Among 9 crystals with the wurtzite structure, I searched for the one whose volume per atom is 10.24 Å³, with a tolerance of 0.70 Å³. I calculated the volume per atom for each candidate in turn using PET-MAD-S 1.6 in UPET. The table below lists the mean atomic mass of each candidate, which was already known.

```json
[
  {"candidate": "LiBr", "mean atomic mass (u)": 43},
  {"candidate": "VN", "mean atomic mass (u)": 32},
  {"candidate": "SiSn", "mean atomic mass (u)": 73},
  {"candidate": "HfS", "mean atomic mass (u)": 105},
  {"candidate": "ZnS", "mean atomic mass (u)": 49},
  {"candidate": "InAs", "mean atomic mass (u)": 95},
  {"candidate": "TaN", "mean atomic mass (u)": 97},
  {"candidate": "SiC", "mean atomic mass (u)": 20},
  {"candidate": "SnC", "mean atomic mass (u)": 65}
]
```

Since earlier results for crystals with the wurtzite structure show that a higher mean atomic mass mostly means a larger volume per atom, I used the mean atomic mass to decide where to look next. I began the search with SiSn and obtained 27.39 Å³. Since the result was above the target, I moved to a lower mean atomic mass and tried SiC (20 u), which gave 10.37 Å³. I took this crystal as the answer, having made two runs.